**Picking a candidate from crystals that contain silicon by band gap**

The question is which of 10 crystals that contain silicon has a band gap of 1.21 eV, within 0.20 eV. We calculate the band gap one candidate at a time with HSE06 in VASP. We did not relax the structures in this step. That had already been done with PBE.

We already have the mean atomic mass for all candidates, as shown in the table.

\begin{tabular}{lrr}
\hline
candidate & structure & mean atomic mass (u) \\
\hline
Ba6SiTeN2 & P-6m2 & 101 \\
Si3N4 & P6\_3/m & 20 \\
SiC & wurtzite & 20 \\
Si3Ge2 & Cm & 46 \\
Si3GeO8 & C2 & 24 \\
Li8SiGeO8 & Amm2 & 16 \\
Si5Ge3 & Pm & 45 \\
ZrTiSi2O8 & Pmm2 & 27 \\
Cd2SiGeO6 & R3 & 42 \\
MgGa2SiO6 & P-6m2 & 29 \\
\hline
\end{tabular}

Earlier work on crystals that contain silicon gives a useful rule of thumb: higher mean atomic mass, mostly smaller band gap. That is what steers the next pick. The first candidate is Si3GeO8, and its band gap comes out at 6.56 eV. The result is above target, so a higher mean atomic mass is called for. Ba6SiTeN2 has 101 u and comes out at 0.67 eV. That is too low, so we move to a crystal with a lower mean atomic mass: Si3Ge2, at 46 u. It gives 1.12 eV. This crystal fits the requirement, which wraps up the search after three runs.